Calculations with PBE in the unnamed plane-wave code tell us at which share of S replaced by As the lattice parameter a of KCrP2S7 (C2) equals 8.6795 Å within 0.0020 Å. The available runs use 0, 4.76, 7.14 and 14.29 %, and nothing lies in between.

We start at 0 % and obtain 8.6406 Å.

The search starts at the end of the available range, but the value there is too low. As a result, every remaining candidate lies on one side, and 4.76 % comes next. It yields 8.6733 Å.

The value moves toward the target without reaching it. A run further on, at 14.29 %, returns 8.7126 Å.

A linear estimate gives about 6.3 %. Since 7.14 % is the nearest available setting, we run it and get 8.6795 Å.

The search ends here, since the result matches 8.6795 Å within the tolerance.

The table lists each of these runs in turn, from first to last.

```
share replaced (%)   a (Å)
0                   8.6406
4.76                8.6733
14.29               8.7126
7.14                8.6795
```